### Search over biaxial strain in the (0001) plane for a chosen density of In2SeS (P-3m1)

The target was a density of 5.333 g/cm³ for In2SeS (P-3m1), within 0.020 g/cm³, reached by varying the biaxial strain in the (0001) plane. The calculations used PBE+D3(BJ) in GPAW 26.7.0. Runs were possible only at -4.5, -3, -1.5 and 0 %.

A first calculation at 0 % returned 5.120 g/cm³. The value so far was too low. Since stretching a crystal usually lowers its density, the next run used -1.5 %, which gave 5.224 g/cm³. A straight line through the two latest runs gave about -3.1 % for the target, so the next run was at -3 %, the closest available. It gave 5.338 g/cm³. As this lay within the tolerance, the search stopped here, having used three runs.